Tuning the volume per atom of K2PdF4 (I4/mmm) by biaxial strain in the (001) plane

The aim is to find the biaxial strain in the (001) plane at which the volume per atom of K2PdF4 (I4/mmm) reaches 17.329 Å³, within 0.030 Å³. This is determined from PET-OMat-S calculations in UPET 0.3.1. The available settings are limited to -3, -2, -1 and 0 %.

The search begins at 0 %, which gives 17.769 Å³. The next run uses -1 % and gives 17.549 Å³. It was chosen because the value so far is too high and stretching a crystal usually gives it more volume. The last two runs define a straight line that meets the target at about -2.0 %. Running at the nearest available setting, -2 %, gives 17.343 Å³. This run is within the tolerance. No further settings are tried.